# Search of crystals of space group P-6m2 that contain lead for a specified value of density

This section describes a search among 10 crystals of space group P-6m2 that contain lead for one whose density equals 9.136 g/cm³, within 0.200 g/cm³. Each candidate is calculated individually with PBE in GPAW. The table below gives the known mean atomic mass of every candidate.

\begin{tabular}{lr}
\hline
candidate & mean atomic mass (u) \\
\hline
LaGePb & 140 \\
Ti4ZnPbC2 & 61 \\
Ge2Pb & 117 \\
BaV2PbSe6 & 92 \\
Pb3Te2Se & 159 \\
GaIr2Pb & 165 \\
LaPbP & 126 \\
Zr4ZnPbC2 & 83 \\
MgPb3 & 161 \\
Hf4ZnPbC2 & 126 \\
\hline
\end{tabular}

For crystals of space group P-6m2 that contain lead, previous results indicate that the density is mostly higher where the mean atomic mass is higher. The next candidate is chosen on this basis.

Starting with Ge2Pb, the result obtained is 6.539 g/cm³. This is too low, so a crystal with a higher mean atomic mass is chosen next: Pb3Te2Se, with a mean atomic mass of 159 u. It gives 7.853 g/cm³. Being below the target, this result points to a crystal with a higher mean atomic mass. GaIr2Pb, whose mean atomic mass is 165 u, gives 14.291 g/cm³. This is too high, so a crystal with a lower mean atomic mass is chosen next: MgPb3, with a mean atomic mass of 161 u. It gives 9.086 g/cm³. This is the crystal that was sought, and the search concludes here.